# Finding a target effective electron mass among crystals that contain nitrogen

Among 10 crystals that contain nitrogen, I searched for the one whose effective electron mass is 0.13 mₑ, with a tolerance of 0.02 mₑ. I calculated the effective electron mass for each candidate in turn using PBEsol in GPAW.

The following table shows the band gap of the candidates, as known from earlier calculations.

| candidate | structure | band gap (eV) |
|---|---|---|
| Si2GeSn3N8 | Imm2 | 0.87 |
| Al7InN8 | P3m1 | 1.42 |
| TiGeN2O | P2_1 | 2.51 |
| GeSn5N8 | Pm | 0.30 |
| YSc3InN5 | Cm | 0.69 |
| Sc3AlInN5 | Cm | 1.11 |
| ZnSiN2 | Pna2_1 | 3.42 |
| Hf3Ge3N8 | C2 | 1.67 |
| YSc2InN4 | P2/m | 0.71 |
| ZrSi2Ge3N8 | C2 | 1.72 |

Among crystals that contain nitrogen, a larger band gap mostly goes with a larger effective electron mass, according to earlier results. This helped me decide which candidate to try.

The search started with Hf3Ge3N8, whose effective electron mass turned out to be 0.60 mₑ.

Because the result was too high, I looked for a smaller band gap and chose Sc3AlInN5 at 1.11 eV. I got 0.50 mₑ.

This was too high, so I chose a crystal with a smaller band gap next: YSc2InN4, whose band gap is 0.71 eV. It gave 0.27 mₑ.

From a linear estimate based on the last two results, the target should lie near a band gap of 0.47 eV. The closest remaining candidate was GeSn5N8, at 0.30 eV, which gave 0.12 mₑ.

I took this crystal as the answer, having made four runs.